To identify which of 13 crystals of space group Cm has a maximum zone-centre phonon frequency without LO shift of 246.6 cm⁻¹, within 20.0 cm⁻¹, candidates are calculated singly with PET-OMat-S in UPET. Values of bulk modulus for all candidates are available from previous calculations:

```
candidate     bulk modulus (GPa)
Zn3HgTe2SeS                 45.4
YSc2InN4                   166.6
Mg3Zn2Se2S3                 54.8
InB4P5                     123.4
Al3In2Sb3As2                48.7
Nb3Co6PtW3                 224.9
Si3GeSn                     66.1
AlIn6Sb7                    41.1
Sc2FeBiO6                   53.5
In5BiSb4                    33.5
Ni3SiSn3                   105.5
Mg2ZnHg2Te5                 35.0
Ga5InSb3P3                  53.1
```

Among crystals of space group Cm, those with a higher bulk modulus have mostly had a higher maximum zone-centre phonon frequency without LO shift in earlier results, and the search uses this as a guide.

The calculation for Nb3Co6PtW3, chosen first, gives a maximum zone-centre phonon frequency without LO shift of 353.9 cm⁻¹. With the result too high, the search turns to a lower bulk modulus. YSc2InN4, with 166.6 GPa, gives 578.9 cm⁻¹. The result of YSc2InN4 did not follow the working rule and moved away from the target. Other factors besides the bulk modulus are involved, and further candidates are calculated. Since the value exceeds the target, a crystal with a lower bulk modulus is chosen next. This is Mg3Zn2Se2S3, at 54.8 GPa, which gives 345.2 cm⁻¹. The result is too high. The next candidate, In5BiSb4, has a lower bulk modulus (33.5 GPa) and gives 165.1 cm⁻¹. The linear estimate from the last two results is a bulk modulus of about 43.1 GPa. AlIn6Sb7, with 41.1 GPa, is the nearest remaining candidate. Its result is 280.7 cm⁻¹. Too high. Moving to a lower bulk modulus, the next candidate is Mg2ZnHg2Te5 (35.0 GPa), with a result of 250.0 cm⁻¹. This matches the target within the tolerance, so this crystal is the one sought.